# Which of the crystals that contain indium has the wanted transverse speed of sound?

Here the question is which of 11 crystals that contain indium reaches a transverse speed of sound of 1.916 km/s, give or take 0.090 km/s. The transverse speed of sound is computed for one candidate at a time, with PET-OMat-S in UPET.

For all candidates, the mean atomic mass is known in advance:

```
candidate           mean atomic mass (u)
InCu6Bi (Pmm2)                     88.13
Li2InPb (Heusler)                  83.97
AlInSbP (R3m)                      73.63
InSn3 (I4/mmm)                    117.74
Al3GaIn2P6 (Cm)                    47.18
GaIn3Sb4 (P-43m)                  112.65
AlInCoCu (P4mm)                    66.07
InB5P6 (Cm)                        29.56
Ga2InP3 (I-4m2)                    57.86
InAg3 (Cu3Au type)                109.61
Ga3InHg2Se8 (C2)                   96.92
```

For crystals that contain indium, earlier results suggest that the transverse speed of sound is mostly lower where the mean atomic mass is higher. We use this as a guide.

1. The search begins with Ga2InP3, for which the transverse speed of sound is 3.087 km/s.
2. This is too high, so we move to a crystal with a higher mean atomic mass: InCu6Bi, with 88.13 u. It gives 1.863 km/s.

This matches the target of 1.916 km/s within the tolerance, so this crystal is the one we were looking for, found after two runs.